Target: a volume per atom of 10.105 Å³ ± 0.008 Å³ for V2AlO4 (I4_1/amd). Setting varied: biaxial strain in the (001) plane. Method: PBE, run in Quantum ESPRESSO. The accessible settings are limited to -1.5, -1, -0.5 and 0 %.

Starting at 0 %, the result is 10.160 Å³. So far the value is too high, and stretching a crystal usually gives it more volume. Hence the next run uses -0.5 %. Result: 10.105 Å³. This matches the target of 10.105 Å³ within the tolerance, so the search ends after two runs.